Candidates are taken from 12 crystals that contain niobium and calculated one by one with VASP at the r2SCAN level, until one has an effective hole mass within 0.07 mₑ of 1.83 mₑ. For each candidate, the band gap from earlier calculations is listed below.

| candidate | band gap (eV) |
|---|---|
| NbTlPt (half-Heusler) | 0.880 |
| YTaNbInO8 (P2) | 3.930 |
| Na2TaNbO6 (C2) | 4.348 |
| NbAlPb2O6 (Pmm2) | 1.933 |
| TaNbAl2O8 (Immm) | 2.027 |
| TaNbAg2O6 (R-3) | 1.833 |
| La3NbO7 (Cmcm) | 3.330 |
| Y3NbO7 (Cmmm) | 3.170 |
| NbPbAsO6 (P312) | 1.556 |
| Ba3SrTaNbO9 (P3m1) | 3.631 |
| Sr2NbBiO6 (I4/m) | 2.463 |
| NaLiNb2Se6 (Amm2) | 0.958 |

Trend used for selection, valid for crystals that contain niobium: a larger band gap usually goes with a larger effective hole mass, according to earlier results. The search starts with YTaNbInO8, which gives 1.93 mₑ. The value is too high. Ba3SrTaNbO9, whose band gap is smaller at 3.631 eV, is calculated next and gives 1.87 mₑ. This crystal is the one that was looked for.